**Matching a target mean nearest-neighbour distance within crystals of three elements**

Target: a mean nearest-neighbour distance of 2.114 Å, within 0.040 Å. Candidates: 12 crystals of three elements. I calculate them one by one with r2SCAN, in VASP 6.6.1.

I already have the mean atomic mass for each candidate. It is listed here:

```
candidate,mean atomic mass (u)
LuAl3O6 (R3),35.19
CoNi2B3 (Amm2),34.79
Ba3GaO (Pm-3m),99.54
Pb4Se3S (R-3m),137.22
Ta3WC4 (Pm-3m),96.84
Na2PtH4 (I4/mmm),35.01
ScNbB4 (P6/mmm),30.18
ZrHfSe4 (P-4m2),97.60
TaRuS4 (P2_1/c),68.38
V2AlO4 (spinel),27.55
Cr8B3C (P422),38.37
Si5GeN8 (R-3m),23.22
```

I rely on a trend seen in earlier results for crystals of three elements: a higher mean atomic mass usually means a larger mean nearest-neighbour distance. First candidate: ZrHfSe4. Result: 2.662 Å. Too high. Moving to a lower mean atomic mass, the next choice is LuAl3O6 (35.19 u), which yields 1.898 Å. Too low a result was obtained, and the next candidate, Cr8B3C, was picked for its higher mean atomic mass of 38.37 u. Its result is 2.140 Å. This crystal fits, which ends the search.